## Tuning the change in volume per atom of CsOs2O6 (Fd-3m): a search over pressure

To find the pressure giving CsOs2O6 (Fd-3m) a change in volume per atom of -3.701 % (tolerance 0.200 %), a series of r2SCAN calculations was carried out in the unnamed plane-wave code. Calculations are available only at 3, 6, 9 and 12 GPa.

The initial calculation, at 9 GPa, returns -5.272 %. The value is below the target. One run alone does not indicate the direction, so a second is made at 3 GPa, giving -1.906 %. A linear estimate from the last two runs puts the target at roughly 6.2 GPa. The closest setting available is 6 GPa, and it gives -3.655 %. That is close enough to the target of -3.701 %, and the search stops after three runs.